The question here is which of 12 crystals of three elements reaches an effective hole mass of 2.69 mₑ, give or take 0.05 mₑ. We calculated the effective hole mass one candidate at a time, using mBJ in VASP 6.6.1. All crystal structures come from an earlier relaxation with PBEsol. From earlier calculations we already know the minimum direct gap for every candidate. These values are shown here:

| candidate | structure | minimum direct gap (eV) |
|---|---|---|
| CdHg2S3 | Imm2 | 1.25 |
| K3LiGe4 | Pnma | 1.85 |
| MgPbS2 | P3m1 | 2.45 |
| Al2BP3 | I-4m2 | 1.77 |
| LiAu7O4 | C2/m | 0.82 |
| Li8CeO6 | R-3 | 2.63 |
| TiSi4C5 | R3m | 1.83 |
| CuSbS2 | R3m | 1.14 |
| ZrSiC2 | P6_3mc | 1.20 |
| Al4SbAs3 | R3m | 1.45 |
| MgHgSe2 | P3m1 | 1.19 |
| Al3BiO6 | Pm | 1.70 |

To pick candidates, we used a trend from earlier results for crystals of three elements. There, a larger minimum direct gap mostly comes with a larger effective hole mass. We started with CuSbS2, which gives 0.35 mₑ. This is too low, so next we tried a crystal with a larger minimum direct gap: MgPbS2, whose minimum direct gap is 2.45 eV. It gives 0.75 mₑ. That falls short of the target. Moving to a larger minimum direct gap, we tried Li8CeO6 at 2.63 eV, which gives 2.68 mₑ. Since this is within the tolerance of the target, we can stop here.